**NbBiBr8 (C2/m): the biaxial strain in the (001) plane that gives a chosen in-plane stress**

This search looks for the biaxial strain in the (001) plane that gives NbBiBr8 (C2/m) an in-plane stress of −0.229 GPa, within 0.040 GPa. All runs use PET-OMat-S+D3(BJ) in UPET 0.3.1. The available settings are -1.5, -0.75, +0.75 and +1.5 %. No others can be run.

Run 1, at −1.5 %: −0.467 GPa. The value so far is too low. It is known that more stretching needs more tensile stress. So the next setting is +0.75 %. It gives 0.214 GPa. A straight line through the last two runs reaches the target at about −0.71 %. The nearest available setting is −0.75 %. It gives −0.214 GPa. Done. −0.75 %, with −0.214 GPa. Total: three runs.

All runs are listed below in the order they were made.

```
strain (%),in-plane stress (GPa)
-1.5,-0.467
0.75,0.214
-0.75,-0.214
```